What strain along [100] under uniaxial stress gives Pd3PtSi2Ge2 (Pm) a mean nearest-neighbour distance of 2.4578 Å, within 0.0004 Å? PBEsol calculations in GPAW provide the answer. The choice is limited to -0.5, 0, +0.5 and +1 %, since runs are possible only there.

Starting at +1 %, the value is 2.4604 Å. The value so far is too high. Since stretching a crystal usually moves its atoms apart, the next setting is 0 %, which gives 2.4548 Å. Through the last two results, a straight line meets the target at about +0.54 %, so the next run is at +0.5 %. It gives 2.4576 Å. At +0.5 %, with 2.4576 Å, the target of 2.4578 Å is met after three runs.